**The minimum optical phonon frequency of MoS2 (single layer) as a function of biaxial strain in its plane**

This section locates, by PBE calculations in ABINIT, the biaxial strain in its plane for which the minimum optical phonon frequency of MoS2 (single layer) equals 279.7 cm⁻¹ within 0.7 cm⁻¹. Calculations are available only at -2.4, -1.2, 0, +1.2 and +2.4 %.

At 0 %, the first calculation yields 276.6 cm⁻¹.

This is below the target, and a single run does not show which way to move, so a second run is made at −2.4 %. It gives 282.5 cm⁻¹.

A straight line through the two most recent points meets the target near −1.3 %. The run at −1.2 %, the nearest possible setting, yields 279.8 cm⁻¹.

The result meets the target of 279.7 cm⁻¹ within the tolerance, ending the search after three runs.